### Finding the thickness of a film with (110) faces that gives InAgSe2 (I-42d) a chosen electron affinity

For InAgSe2 (I-42d), we search for the thickness of a film with (110) faces that brings the electron affinity to 4.710 eV, allowing a deviation of 0.020 eV. All runs use PBE in CP2K. A relaxation with r2SCAN preceded these calculations and provided the crystal structures. Only the following settings are available for runs: 6.4, 8.6, 10.7 and 12.9 Å.

The first run, at 10.7 Å, gives 4.611 eV. The value is below the target. With only one run we do not yet know the direction, so we try 6.4 Å and obtain 4.222 eV. That step led away from the target, so we go to the other side, to 12.9 Å, and find 4.708 eV. We have reached the target of 4.710 eV within the tolerance, which ends the search.